This search goes through 9 crystals of space group R32 for a density of 2.198 g/cm³, within 0.300 g/cm³. PBE calculations in VASP treat one candidate at a time.

Each candidate's mean atomic mass, known beforehand, is given below.

```
candidate	mean atomic mass (u)
Sc2ZrPbO6	48
GdGa3B4O12	30
K2Si3C	29
NaNO3	17
Ba2Au3Sb3O8	85
SrHfTi2O6	46
LuAl2BiO6	53
SrSc2PbO6	48
LiMgOs2O6	51
```

In earlier results for crystals of space group R32, mean atomic mass and density mostly rise together. A candidate with a higher mean atomic mass is therefore expected to have a higher density. Ba2Au3Sb3O8 comes first. Its density is 8.467 g/cm³. Since the value is too high, GdGa3B4O12 is tried next for its lower mean atomic mass of 30 u. It gives 4.984 g/cm³. Too high. Next comes NaNO3, with a lower mean atomic mass of 17 u. Result: 2.095 g/cm³. That matches 2.198 g/cm³ within the tolerance. The search stops after three runs.